# Dependence of the maximum zone-centre phonon frequency without LO shift of InSe (single layer) on biaxial strain in its plane

For InSe (single layer), the biaxial strain in its plane is sought at which the maximum zone-centre phonon frequency without LO shift equals 214 cm⁻¹, with a tolerance of 1 cm⁻¹. The values are obtained from calculations with PBE in GPAW. The set of permitted settings comprises -2, -1, 0, +1 and +2 % and nothing beyond these.

The search begins at 0 %, where the result is 217 cm⁻¹. This value is too high, and a single run does not indicate in which direction to proceed. A second run is therefore made at +2 %, giving 210 cm⁻¹.

According to a linear estimate from the last two runs, the target lies at about +0.9 %. The calculation is carried out at +1 %, the nearest available setting, and produces 214 cm⁻¹. The result is therefore close enough to the target of 214 cm⁻¹, and the search ends after three runs.